The question is at which biaxial strain in the (10-10) plane the volume per atom of Pr2O3 (P-3m1) reaches 16.26 Å³, within 0.03 Å³. I answered it with MACE-MPA-0 calculations in MACE. The choice is limited to -2, -1, 0, +1 and +2 %, so any answer has to be one of those.

A first calculation at -1 % comes out at 15.93 Å³.

At this point the result is too low. The physics helps here: stretching a crystal usually gives it more volume. So +1 % is the sensible next step, and it returns 16.18 Å³.

A straight line through the last two runs reaches the target at about +1.6 %. The nearest available setting is +2 %, which gives 16.32 Å³.

This is a case where the available settings are simply too coarse. The results for the neighbours +1 % and +2 % bracket 16.26 Å³, but neither is within tolerance. The nearest is +2 %, at 16.32 Å³. A straight-line interpolation between the two suggests about +1.6 %.